Candidate search for a given formation energy among crystals that contain titanium

Target: a formation energy of -3.2710 eV/atom, within 0.1000 eV/atom, among 9 crystals that contain titanium. Candidates are calculated one at a time with PBE in VASP 6.6.1. Candidates and their known mean atomic mass:

```
candidate,mean atomic mass (u)
La2TiZnO6 (R-3),48.71
Ti4InSbC2 (P-6m2),56.51
Ti2GaCo3 (P6_3/mmc),57.04
Hf2TiSiO8 (I-4m2),46.74
Hf2Ti2C3N (R-3m),62.84
HfTi3O8 (Imm2),37.51
HfTiPb2O6 (I4/m),73.68
Y2ScTiO6 (I4/m),36.66
Ti4AlN5 (C2/m),28.85
```

Among crystals that contain titanium, a higher mean atomic mass mostly goes with a higher formation energy, according to earlier results. The search uses this.

Starting with HfTi3O8, the calculation gives -3.1508 eV/atom.

Too high. Next is Y2ScTiO6, with the lower mean atomic mass of 36.66 u, giving -3.2184 eV/atom.

This is the crystal that was sought. The search ends.